The search covers 9 films with (11-20) faces and stops at one whose ionisation energy is 6.154 eV, within 0.100 eV. Calculations use HSE06@PBE in GPAW 26.7.0, one candidate per run. Before these calculations, all structures had been relaxed with PBEsol.

The following table lists the band gap for each candidate, taken from earlier calculations.

| candidate | crystal structure | film | band gap (eV) |
|---|---|---|---|
| AlIn2Sb3(11-20) | P3m1 | 9.1 Å | 1.264 |
| KSr2AsI2(11-20) | P-6m2 | 6.7 Å | 0.789 |
| Mg3Te2S(11-20) | P3m1 | 4.4 Å | 3.438 |
| MgZnO2(11-20) | P3m1 | 9.8 Å | 3.857 |
| InAgO2(11-20) | R-3m | 9.9 Å | 1.585 |
| ZnSe(11-20) | wurtzite | 6.0 Å | 3.326 |
| LaYO3(11-20) | P3m1 | 3.8 Å | 4.299 |
| MgZn3Se2S2(11-20) | P3m1 | 5.9 Å | 3.564 |
| HfSiC2(11-20) | P3m1 | 8.2 Å | 1.141 |

The choice of candidate follows a trend from earlier results for films with (11-20) faces: where the band gap is larger, the ionisation energy is mostly higher as well. The first candidate is MgZnO2(11-20), with an ionisation energy of 7.235 eV. The result lies above the target. Next is Mg3Te2S(11-20), whose band gap of 3.438 eV is smaller, and the calculation gives 6.268 eV. Drawing a straight line through the last two results places the target near a band gap of 3.389 eV. Next is ZnSe(11-20) (3.326 eV), which gives 6.581 eV. The result for ZnSe(11-20) moved away from the target, against the rule of thumb, so band gap is not all that counts. The search continues. Since the value is above the target, a crystal with a smaller band gap is chosen next. This is InAgO2(11-20), at 1.585 eV, and it gives 6.094 eV. The value meets the target 6.154 eV within the tolerance, so this crystal is the result of the search.